Finding the strain along [010] under uniaxial stress that sets the density of SrCuO2 (Cmcm)

We ask at which strain along [010] under uniaxial stress the density of SrCuO2 (Cmcm) reaches 5.485 g/cm³, within 0.005 g/cm³. HSE06 calculations in the unnamed code answer this. Calculations are available only at -2, -1, 0, +1 and +2 %.

Run one uses 0 % and gives 5.457 g/cm³. So far the value is too low. The next setting is -1 %, chosen because stretching a crystal usually lowers its density. It gives 5.483 g/cm³. It matches the target of 5.485 g/cm³ within the tolerance. No further runs are needed.